Finding the share of As replaced by Sb at which SnAs (rock salt) reaches a set mean nearest-neighbour distance

For SnAs (rock salt), the share of As replaced by Sb is sought that brings the mean nearest-neighbour distance to 2.9537 Å, within 0.0100 Å, using PBE calculations in GPAW. Only the settings 0, 25, 50, 75 and 100 % can be computed.

Starting at 50 %, the value is 3.0004 Å.
Above the target, and with one run the way to go is unclear. The run at 100 % gives 3.0910 Å.
The linear estimate from the last two runs is about 24 %. The closest setting available is 25 %, which gives 2.9544 Å.
The value falls within the tolerance, and no further runs are needed.